**Screening films with (11-20) faces by ionisation energy**

The question here is which of 10 films with (11-20) faces has an ionisation energy of 6.7 eV, within 0.1 eV. We calculate the ionisation energy one candidate at a time, with vdW-DF in SIESTA 5.4.2. Structure relaxation was done in an earlier step, using PBEsol.

The table below lists the band gap of each candidate, taken from earlier calculations.

| candidate | crystal structure | film | band gap (eV) |
|---|---|---|---|
| MgZn3O4(11-20) | P3m1 | 4.9 Å | 2.205 |
| AlGaPN(11-20) | – | 8 Å, N at the surface | 0.218 |
| NaInSe2(11-20) | R-3m | 7.9 Å | 1.934 |
| GaAlN2(11-20) | P3m1 | 9.4 Å | 2.469 |
| AlInO3(11-20) | R3c | 10.3 Å | 1.947 |
| K4PdPt(11-20) | R-3m | 10.7 Å | 0.931 |
| ZnGeO3(11-20) | R-3 | 7.5 Å | 2.136 |
| AlGaSbP(11-20) | – | 8 Å, Sb at the surface | 0.259 |
| B2PN(11-20) | R3m | 5.8 Å | 1.286 |
| AlGaAsP(11-20) | – | 8 Å, As at the surface | 1.224 |

Earlier results for films with (11-20) faces show that those with a larger band gap mostly have a higher ionisation energy. This guides which candidate to try next.

1. To begin, we calculate AlGaPN(11-20) and obtain 5.0 eV.
2. Too low, so we pick a candidate with a larger band gap. AlGaAsP(11-20) has 1.224 eV and gives 5.3 eV.
3. That is too low, so we move to a crystal with a larger band gap: ZnGeO3(11-20), at 2.136 eV. It gives 7.2 eV.
4. A linear estimate from the last two results points to a band gap of roughly 1.896 eV. We take NaInSe2(11-20), at 1.934 eV the nearest one left, and obtain 5.5 eV.
5. We need to go up, so we try AlInO3(11-20), whose band gap of 1.947 eV is larger. The calculation gives 6.7 eV.

This crystal meets the target within the tolerance. The search took five runs in total.